### Screening crystals that contain aluminium for a target minimum direct gap

The task is to find, among 11 crystals that contain aluminium, one whose minimum direct gap is 4.4 eV, within 0.1 eV. I calculate candidates one by one with r2SCAN in the unnamed plane-wave code. The volume per atom of each candidate is known from earlier calculations and appears in the table below.

```
candidate          volume per atom (Å³)
ScAlIn2N4 (Cm)                     13.9
AlTlAsP (Pmm2)                     25.0
Al2GaAs2P (P3m1)                   22.0
NaAlS2 (I-42d)                     22.5
Al2Se3 (I4_1md)                    27.9
AlGa3P4 (P-43m)                    20.3
AlGaTe5 (I-4)                      33.0
Al2Ga3Sb5 (Imm2)                   29.1
LuYAl2O6 (I-42m)                    9.9
MgAl2O4 (spinel)                    9.4
ScAl2GaO6 (P-3m1)                   9.9
```

Among crystals that contain aluminium, a larger volume per atom mostly goes with a smaller minimum direct gap, according to earlier results. That guides which candidate I try.

The first candidate is MgAl2O4, with a minimum direct gap of 6.2 eV. Since the result lies above the target, I pick AlGa3P4, whose volume per atom is larger at 20.3 Å³. It gives 1.9 eV. A straight line through the last two results puts the target at a volume per atom of about 14.0 Å³. Of the crystals left, ScAlIn2N4 comes nearest (13.9 Å³), and it gives 1.7 eV. Against the rule of thumb, ScAlIn2N4 takes me further from the target. Clearly more than the volume per atom matters. Since the result lies below the target, I pick LuYAl2O6, whose volume per atom is smaller at 9.9 Å³. It gives 4.4 eV. This lies within the tolerance, so the search ends with this crystal after four runs.